# Setting the mean nearest-neighbour distance of MgCdSe2 (I-42d) by adjustment of thickness of a film with (110) faces

This memo describes a search for the thickness of a film with (110) faces at which MgCdSe2 (I-42d) has a mean nearest-neighbour distance of 2.5716 Å, with a tolerance of 0.0020 Å. The calculations use MACE-MPA-0 in MACE. Only the following settings can be evaluated: 4.2, 6.4, 8.5 and 10.6 Å.

The starting point is 10.6 Å. The result there is 2.5791 Å.

With the first run at the limit of the range giving too high a value, the remaining settings all lie on one side of it. Of these, 8.5 Å is taken next. The result is 2.5709 Å. This meets the tolerance, and the search is complete after two runs.